For In2AsP (P3m1), the lattice parameter c should reach 7.444 Å, within 0.020 Å. The task is to find the share of As replaced by Sb at which this happens. Each run is a SevenNet-0 calculation in SevenNet. We were limited to runs at 0, 33.3, 66.7 and 100 %.

I started at 33.3 %. This gives 7.135 Å. So far the value is too low. A single run cannot show the direction. The next run is at 100 %. It gives 7.457 Å. This result is within the tolerance of the target. The search ends here.